Adjusting biaxial strain in the (10-10) plane to reach a specified strain normal to the plane in Mg3As2 (P-3m1)

For Mg3As2 (P-3m1), the biaxial strain in the (10-10) plane is varied until the strain normal to the plane comes to 1.10 %, within 0.20 %. The calculations use PBE+D3(BJ) in CP2K 2026.2. Calculations are limited to -2, -1, +1 and +2 %.

Starting at +1 % gives -0.69 %.

A crystal that is stretched in a plane usually gets thinner across it. With the value too low, -1 % is the next setting, and it yields 0.97 %. That meets the target of 1.10 %. Search complete.